# Searching crystals of space group Cm for a given band gap

Among 16 crystals of space group Cm, one with a band gap of 1.53 eV, within 0.10 eV, is wanted. Calculations with PBE in Quantum ESPRESSO 7.5 treat one candidate at a time. The calculations start from structures relaxed with another method, PBEsol. The following table gives the known mean atomic mass of each candidate.

```json
[
  {"candidate": "Mg2GeSnO6", "mean atomic mass (u)": 33.59},
  {"candidate": "MgZnS2", "mean atomic mass (u)": 38.45},
  {"candidate": "MgZnO2", "mean atomic mass (u)": 30.42},
  {"candidate": "GaAlP2", "mean atomic mass (u)": 39.66},
  {"candidate": "YGa2N3", "mean atomic mass (u)": 45.06},
  {"candidate": "Ta3Nb2VAsP5", "mean atomic mass (u)": 84.12},
  {"candidate": "TaIn2SbO8", "mean atomic mass (u)": 55.03},
  {"candidate": "Al6Sb3As2P", "mean atomic mass (u)": 59.00},
  {"candidate": "YSc3GaN5", "mean atomic mass (u)": 36.35},
  {"candidate": "MgZnSe2", "mean atomic mass (u)": 61.91},
  {"candidate": "ScAl4GaN6", "mean atomic mass (u)": 25.55},
  {"candidate": "Si2Ge3Sn3", "mean atomic mass (u)": 78.77},
  {"candidate": "Zr3GeO8", "mean atomic mass (u)": 39.52},
  {"candidate": "Ti3TaAl8", "mean atomic mass (u)": 45.03},
  {"candidate": "MgSnO3", "mean atomic mass (u)": 38.20},
  {"candidate": "Hf3TeSe4S", "mean atomic mass (u)": 112.33}
]
```

Among crystals of space group Cm, a higher mean atomic mass has in earlier results mostly gone together with a smaller band gap. The search draws on this tendency. We begin with MgZnO2, which gives 2.04 eV. The result exceeds the target. We therefore turn to GaAlP2, whose mean atomic mass of 39.66 u is higher. Its value is 1.61 eV. This lies within the tolerance. This crystal is the one that was sought.